This search covers 9 chlorine-doped crystals. It seeks a maximum gap near the Fermi level of 0.39 eV (tolerance 0.06 eV) and calculates it with r2SCAN in the unnamed code for one candidate at a time.

Known distance to the site's neighbours of the candidates, from earlier calculations, is listed below.

\begin{tabular}{lrrr}
\hline
candidate & crystal structure & defect & mean distance to neighbours (Å) \\
\hline
Ba4Se3S5 & P1 & Cl-doped, cell of 36 atoms & 2.8791 \\
MoSeS & – & Cl-doped, sheet, cell of 36 atoms & 2.5083 \\
Mg2ZnCd2S5 & Imm2 & Cl-doped, cell of 30 atoms & 2.6828 \\
Ge4Te3S & Cm & Cl-doped, cell of 32 atoms & 2.8540 \\
Al4SeC2S & I-4 & Cl-doped, cell of 64 atoms & 2.5712 \\
Pb3TeS2 & P-3m1 & Cl-doped, cell of 24 atoms & 3.2253 \\
BaScCuSe3 & Cmcm & Cl-doped, cell of 36 atoms & 2.8311 \\
BeCd5Se3S3 & P3m1 & Cl-doped, cell of 48 atoms & 2.7506 \\
Sn3Se5S & – & Cl-doped, sheet, cell of 27 atoms & 2.8120 \\
\hline
\end{tabular}

Among chlorine-doped crystals, a larger distance to the site's neighbours has mostly gone with a smaller maximum gap near the Fermi level in earlier results, and the choice follows this. Calculated first, Cl-doped MoSeS has a maximum gap near the Fermi level of 1.61 eV. Too high. Next comes Cl-doped Ba4Se3S5, with a larger distance to the site's neighbours of 2.8791 Å, giving 0.41 eV. This crystal is the one looked for, found after two runs.